**Adjusting share of S replaced by Se to reach a given mean nearest-neighbour distance in TaS2 (single layer)**

This search finds the share of S replaced by Se for which TaS2 (single layer) reaches a mean nearest-neighbour distance of 2.4697 Å, with a tolerance of 0.0040 Å. Runs use PBEsol in VASP. Only the following settings are available for runs: 0, 16.7, 66.7, 83.3 and 100 %.

At 0 %, the result is 2.4584 Å.

The opening run at the end of the available range fell short of the target. With one side excluded, 66.7 % is tried next. It gives 2.5092 Å.

A straight-line estimate gives about 15 %. The nearest setting, 16.7 %, yields 2.4674 Å.

This is close enough to 2.4697 Å. The search is complete.

Below, the runs appear in the order in which they were made, with their results.

| share replaced (%) | mean nearest-neighbour distance (Å) |
|---|---|
| 0 | 2.4584 |
| 66.7 | 2.5092 |
| 16.7 | 2.4674 |